The aim of this numerical experiment is to find, among 12 crystals that contain oxygen, one whose Young's modulus is 244.7 GPa within 8.0 GPa. The Young's modulus is calculated with AM05+U in VASP, one candidate at a time.

Values of the volume per atom from earlier calculations are available for all candidates and are listed below.

| candidate | structure | volume per atom (Å³) |
|---|---|---|
| GeO2 | P4_2/mnm | 9.62 |
| SrTiO3 | cubic perovskite | 12.07 |
| ScGaCu2O4 | P-3m1 | 11.80 |
| SiO2 | P4_2/mnm | 7.87 |
| CaTiO3 | cubic perovskite | 11.60 |
| ZrO2 | P4_2/mnm | 12.76 |
| SrCaTi2O6 | Fm-3m | 11.84 |
| SnO2 | P4_2/mnm | 12.24 |
| TiO2 | P4_2/mnm | 10.79 |
| GaInCu2O4 | P-3m1 | 12.32 |
| BaSrTiSnO6 | F-43m | 13.14 |
| Sr3NiO4 | Pm-3m | 15.38 |

Earlier results for crystals that contain oxygen show that those with a larger volume per atom mostly have a lower Young's modulus, and this guides the choice of the next candidate.

1. For SrTiO3, with which the search opens, the result is 282.6 GPa.
2. The result is above the target, so we continue with ZrO2, a candidate with a larger volume per atom (12.76 Å³), and obtain 247.7 GPa.

This lies within the tolerance around the target of 244.7 GPa, so this crystal is the one sought, found after two runs.